The mean nearest-neighbour distance of Y3Sc2AlN6 (P3m1) is to reach 2.2801 Å, within 0.0020 Å, by choice of the biaxial strain in the (0001) plane. Runs use PBE in VASP 6.6.1. No settings other than -3, -2, -1 and 0 % are available for runs.

Starting at 0 % gives 2.3055 Å. So far the result is too high, and because stretching a crystal usually moves its atoms apart, the search moves to -2 %: 2.2807 Å. That is close enough to the target, so the search stops here.